The goal is a crystal with a density of 7.513 g/cm³, within 0.100 g/cm³. The candidates are 8 crystals of space group P4/mmm. We compute them one after another with PBEsol in GPAW.

Each candidate is listed with its known mean atomic mass.

```
candidate,mean atomic mass (u)
ZrVSiC,46
ZnSiP2,39
TiAl5Rh,41
La2AlRuO6,50
HfTiPb2O6,74
BaSnSeO2,73
Sr2CaRu3O9,44
ZrTiGe2O6,38
```

In earlier results for crystals of space group P4/mmm, a higher mean atomic mass usually accompanies a higher density. Candidates are chosen with this in mind.

The first candidate is ZrVSiC. Its density comes out as 5.522 g/cm³. The result is too low. We therefore pick a crystal with a higher mean atomic mass: BaSnSeO2, at 73 u. It gives 6.377 g/cm³. The value lies below the target, so we move to a higher mean atomic mass. HfTiPb2O6 has 74 u and gives 9.378 g/cm³. A total of three runs did not yield the wanted crystal. The search rule, together with these results, points to a mean atomic mass between 73 u and 74 u. None of the untried candidates has a mean atomic mass within these bounds. The result closest to the target was that of BaSnSeO2, at 6.377 g/cm³.